Problem: which of 12 crystals that contain selenium has a band gap of 0.589 eV, within 0.050 eV? The band gap is calculated with PBE+D3(BJ) in Quantum ESPRESSO 7.5, one candidate at a time. The structures used here are those relaxed with PBE. The table below gives the known mean atomic mass of each candidate.

```
candidate    structure  mean atomic mass (u)
Hg7Se5S2           R3m                 133.1
MgSeO4            Cmcm                  27.9
Hg3TeSeS          P3m1                 140.1
Cu6SeS5           P3m1                  51.7
Zn5Cd3Se3S5         Cm                  66.3
LiAlSe2            R3m                  48.0
Zn7Se5S2           R3m                  65.5
Cd7Se5S2           R3m                  89.0
MgCdSeS           P3m1                  61.9
Cd3HgTe2Se2       P3m1                 118.9
CuBiSe2            R3m                 107.6
CuSbSe2           Pnma                  85.8
```

In earlier results for crystals that contain selenium, the mean atomic mass and the band gap mostly move in opposite directions: a higher mean atomic mass, a smaller band gap. This trend guides the search among the candidates. The search begins with Hg7Se5S2, which gives 0.000 eV. The value is below the target. The next candidate, CuBiSe2, has a lower mean atomic mass of 107.6 u and yields 0.000 eV. The last result is too low, so the next candidate has a lower mean atomic mass: CuSbSe2, with 85.8 u. It gives 0.525 eV. Since the value is below the target, we move to a lower mean atomic mass and take Zn7Se5S2, whose mean atomic mass is 65.5 u. The result is 1.184 eV. To lower the result, Zn5Cd3Se3S5 is taken next, with a higher mean atomic mass of 66.3 u. It gives 1.075 eV. After five runs, the search stops here. The rule and the results so far place the mean atomic mass of the wanted crystal between 66.3 u and 85.8 u. No untried candidate has a mean atomic mass in that range. The closest value came from CuSbSe2, with 0.525 eV.